This section finds the share of Nb replaced by V that gives NbB2 (P6/mmm) a longitudinal speed of sound of 9.403 km/s, within 0.100 km/s. All runs used PET-OMAD-S as implemented in UPET. Only 0, 33.3, 66.7 and 100 % are available as settings for the runs.

The run at 0 % gives 8.461 km/s. An extreme setting was tried first. It gave a value that was too low, which left settings on one side only. The second run, with 66.7 %, gave 9.457 km/s. The search stops here, since the result matches 9.403 km/s within the tolerance.